The aim was to find which of 11 crystals that contain arsenic had a volume per atom of 24.2 Å³, within 0.5 Å³. The volume per atom was calculated with rVV10 in the unnamed code for one candidate at a time.

The mean atomic mass of each candidate was already known and is listed in the following table.

| candidate | structure | mean atomic mass (u) |
|---|---|---|
| BiSbAs2O8 | Pm | 51 |
| AsPTe3 | P2/m | 98 |
| As2Se3 | C2/m | 77 |
| SbAsS3 | C2/m | 59 |
| Cd2AsPSe6 | R3 | 80 |
| ReAsBr | P-6m2 | 114 |
| B2AsN | Imm2 | 28 |
| Ga2B2AsN3 | Pmm2 | 35 |
| CdAsSe3 | R-3 | 85 |
| Al5GaAsN5 | P3m1 | 29 |
| Al5BAsN5 | P3m1 | 24 |

The choice of candidates was guided by earlier results for crystals that contain arsenic, in which the volume per atom was mostly larger where the mean atomic mass was higher.

The search began with B2AsN, which gave a volume per atom of 13.9 Å³. As the value fell short of the target, the next candidate was Cd2AsPSe6, whose mean atomic mass was higher at 80 u. The result was 26.0 Å³. A linear estimate based on the last two results gave a mean atomic mass of about 72 u. The candidate As2Se3, with 77 u, was closest and resulted in 25.1 Å³. Being too high, the result led to the choice of SbAsS3, a crystal with a lower mean atomic mass of 59 u, which yielded 24.2 Å³. This crystal matched the target of 24.2 Å³, and the search ended after four runs.